To find which of 9 crystals that contain tungsten had a formation energy of −2.4015 eV/atom (tolerance 0.1000 eV/atom), I calculated the formation energy candidate by candidate using VASP with PBEsol. Here is the mean atomic mass for each candidate, which was known beforehand.

| candidate | structure | mean atomic mass (u) |
|---|---|---|
| Zr3WMo2N6 | P3m1 | 61.1 |
| Cr2WSi6 | C222 | 50.7 |
| MgZn3W4N8 | C2/m | 66.7 |
| NbWO4 | Cmmm | 56.8 |
| W2MoSiGe5 | C2 | 95.0 |
| TaFe2W | Heusler | 119.1 |
| ZrWMoO8 | Cm | 45.4 |
| WMo2 | P4/mmm | 125.2 |
| SrW2O6 | C2/m | 61.3 |

I relied on a trend seen in earlier results for crystals that contain tungsten: a higher mean atomic mass mostly came with a higher formation energy.

I started with Zr3WMo2N6, which gave −1.0020 eV/atom. Since the value was too high, I went for ZrWMoO8, with a lower mean atomic mass of 45.4 u. It came out at −2.4687 eV/atom. That was within the tolerance of the target, so this crystal was the one I was looking for.